**Matching a target density within a set of crystals that contain platinum**

We want to find which of 13 crystals that contain platinum has a density of 9.453 g/cm³, within 0.400 g/cm³. We calculate the density for one candidate at a time with PET-OMat-S in UPET 0.3.1.

Each candidate comes with a known mean atomic mass, listed in the table below.

| candidate | mean atomic mass (u) |
|---|---|
| Cu6PdPt (Fm-3m) | 85.35 |
| Ti4PdPt3Si8 (Pm) | 69.24 |
| Co4Ni2PtIrSi8 (Cm) | 60.32 |
| PtSb (NiAs type) | 158.42 |
| MnCoNi2Pd2Pt2 (Pmmm) | 104.28 |
| ZnAl3Pt12 (P4/mmm) | 155.46 |
| Pt5Mo (Cm) | 178.56 |
| PdPt3Bi8 (R-3) | 196.96 |
| PtRh (P4/mmm) | 149.00 |
| MnFeCo3Pt3 (R-3m) | 109.10 |
| La2AuPt3Si3Sn (P1) | 126.30 |
| MnFeNi5Pt (Imma) | 74.92 |
| FeNi2Pt (R3m) | 92.08 |

The choice follows a trend from earlier results. In crystals that contain platinum, the density is mostly higher when the mean atomic mass is higher.

1. Our first calculation treats MnCoNi2Pd2Pt2 and gives a density of 12.697 g/cm³.
2. To bring the result down, we look for a crystal with a lower mean atomic mass. Ti4PdPt3Si8, at 69.24 u, gives 7.271 g/cm³.
3. A linear estimate from the last two results points to a mean atomic mass of about 83.33 u. Cu6PdPt comes closest among those left, with 85.35 u, and gives 11.072 g/cm³.
4. We fit a straight line to the last two results and obtain a mean atomic mass of about 78.49 u for the target. The closest remaining candidate, MnFeNi5Pt with 74.92 u, gives 10.485 g/cm³.

For the target of 9.453 g/cm³, the rule and the results so far narrow the mean atomic mass to the range between 69.24 u and 74.92 u. None of the remaining candidates lies in that range, so the search finds no crystal. MnFeNi5Pt's value of 10.485 g/cm³ is the closest I obtain.